Which of 11 crystals of four elements has a band gap of 1.7 eV, within 0.1 eV? To answer this, PBE calculations are run in SIESTA on one candidate after another.

For all candidates the mean atomic mass is available in advance, as shown below.

| candidate | structure | mean atomic mass (u) |
|---|---|---|
| AlPtIrAs | Pmn2_1 | 122 |
| Sr3ZrSn2O9 | Cmmm | 49 |
| Ba3Zr2HfO9 | Cmmm | 61 |
| Mg2Zn2SeS3 | Cm | 44 |
| Hf2GeSnO8 | Immm | 56 |
| Y2Sc2AlN5 | C2/m | 36 |
| TiZnTeC | R3m | 63 |
| Ti3Ta3Si2B | P31m | 84 |
| Al3SbAsP | P3m1 | 51 |
| Ta2CuHgO6 | R32 | 72 |
| Mg4SiGeO8 | P3m1 | 23 |

Earlier results suggest a useful rule for crystals of four elements: where the mean atomic mass is higher, the band gap is mostly smaller. The search followed this rule in choosing candidates.

Starting with TiZnTeC, the calculated band gap is 0.0 eV.

With the result too low, Mg4SiGeO8 is chosen next for its lower mean atomic mass of 23 u. It gives 3.6 eV.

The last two results define a straight line that reaches the target at a mean atomic mass of about 44 u. Of the candidates not yet calculated, Mg2Zn2SeS3 (44 u) is closest, and its result is 2.3 eV.

By a linear estimate from the last two runs, the target lies at a mean atomic mass of about 54 u. The calculation for the nearest remaining candidate, Hf2GeSnO8 with 56 u, gives 1.7 eV.

The result agrees with the target of 1.7 eV within the tolerance, and the search among the crystals ends here.